Among 17 crystals of three elements, a crystal with a mean nearest-neighbour distance of 2.074 Å, within 0.050 Å, was sought. Candidates were calculated one after another with r2SCAN in the unnamed code.

The mean atomic mass was already known for every candidate, as listed below.

\begin{tabular}{lr}
\hline
candidate & mean atomic mass (u) \\
\hline
NiPt3Si4 (P2\_1/m) & 95 \\
ZrPtSi (Pnma) & 105 \\
Ga7Sb3As4 (R3m) & 82 \\
ZrCdO3 (R-3) & 50 \\
YNbO4 (C2/c) & 41 \\
Al3Ga5N8 (P3m1) & 34 \\
BaZn2Ni (R3m) & 82 \\
MgHgS2 (Cm) & 72 \\
NaLuSe2 (R-3m) & 89 \\
Cs2BrCl (P4/mmm) & 95 \\
SiGe3O8 (P2/m) & 31 \\
W2MoN3 (P-6m2) & 84 \\
LaY4N5 (R-3m) & 56 \\
LiIn2Ge (Heusler) & 77 \\
WMoC (P2\_12\_12) & 97 \\
ScIn3N4 (P3m1) & 56 \\
TiVSi4 (Amm2) & 35 \\
\hline
\end{tabular}

Earlier results for crystals of three elements had shown that those with a higher mean atomic mass mostly had a larger mean nearest-neighbour distance. This guided the choice of candidates. The search started with MgHgS2, for which the result was 2.477 Å. The result exceeded the target, and ZrCdO3, whose mean atomic mass was 50 u, was chosen for its lower mean atomic mass. It gave 2.088 Å. This was the crystal that had been looked for, and the search ended.